Finding a crystal with a target heat capacity at 300 K among crystals of space group P4/mmm

We want to find, among 13 crystals of space group P4/mmm, one with a heat capacity at 300 K of 24.16 J/(K·mol of atoms) (within 0.30 J/(K·mol of atoms)). Each candidate is calculated in turn using PET-OMAD-S in UPET. From earlier calculations, the mean nearest-neighbour distance of each candidate is already known:

| candidate | mean nearest-neighbour distance (Å) |
|---|---|
| ScAlIr2 | 2.6736 |
| PdRu | 2.6743 |
| ScAlRh2 | 2.6634 |
| Al2CuIr | 2.5671 |
| Hf2CN | 2.2753 |
| RbKCl2 | 3.2047 |
| TiTaCN | 2.1582 |
| TaCo2Ir | 2.6077 |
| RbKF2 | 2.7384 |
| Sc2AsP | 2.6675 |
| Li4SeS | 2.4910 |
| LaYSe2 | 2.9291 |
| ZnNi | 2.4855 |

In crystals of space group P4/mmm, the mean nearest-neighbour distance and heat capacity at 300 K have tended to move together in earlier results: a larger mean nearest-neighbour distance mostly means a higher heat capacity at 300 K. That guides the search.

First up is Al2CuIr, and its heat capacity at 300 K is 23.19 J/(K·mol of atoms). This is too low. Going to a larger mean nearest-neighbour distance leads to ScAlIr2, at 2.6736 Å, which gives 22.99 J/(K·mol of atoms). ScAlIr2 does not follow the rule of thumb: its result is further from the target. So other factors besides the mean nearest-neighbour distance play a role. Since the result is too low, I moved to a crystal with a larger mean nearest-neighbour distance, namely RbKF2 (2.7384 Å), which gives 25.75 J/(K·mol of atoms). Drawing a straight line through the last two points, the target corresponds to a mean nearest-neighbour distance near 2.7011 Å. The nearest remaining crystal is PdRu (2.6743 Å), which gives 24.24 J/(K·mol of atoms). With this result the crystal counts as a match for 24.16 J/(K·mol of atoms), and no further candidates need to be checked.